Among 11 crystals that contain thallium, a crystal with an elastic constant C12 of 7.9 GPa, within 1.0 GPa, is sought. Calculations with PBEsol in VASP are carried out for one candidate after another.

For each candidate, the volume per atom had already been calculated. These values are collected in the table below.

```json
[
  {"candidate": "Sc3TlC", "structure": "Pm-3m", "volume per atom (Å³)": 18.26},
  {"candidate": "LuTlSe2", "structure": "R-3m", "volume per atom (Å³)": 26.83},
  {"candidate": "BaMg2Tl", "structure": "Heusler", "volume per atom (Å³)": 27.76},
  {"candidate": "TlBr", "structure": "rock salt", "volume per atom (Å³)": 35.27},
  {"candidate": "TlPbI3", "structure": "cubic perovskite", "volume per atom (Å³)": 46.95},
  {"candidate": "TlCu2S2", "structure": "I4/mmm", "volume per atom (Å³)": 18.29},
  {"candidate": "LaTlS2", "structure": "R-3m", "volume per atom (Å³)": 28.01},
  {"candidate": "Tl3I2Br", "structure": "P4/mmm", "volume per atom (Å³)": 33.58},
  {"candidate": "RbTlH2", "structure": "P4/mmm", "volume per atom (Å³)": 19.55},
  {"candidate": "Na2TlAgO2", "structure": "I4mm", "volume per atom (Å³)": 17.30},
  {"candidate": "TaNbTl2O6", "structure": "P4/mmm", "volume per atom (Å³)": 13.14}
]
```

Earlier results for crystals that contain thallium show that those with a larger volume per atom mostly have a lower elastic constant C12. This was used to guide the choice of candidates.

The first candidate is BaMg2Tl, and its elastic constant C12 comes out as 18.6 GPa. A crystal with a larger volume per atom is required, as the last value is too high. Tl3I2Br, whose volume per atom is 33.58 Å³, yields 15.6 GPa. Since the value is too high, a candidate with a larger volume per atom is chosen. TlBr (35.27 Å³) gives 7.2 GPa. The target 7.9 GPa is thereby met, so this crystal was taken as the one looked for.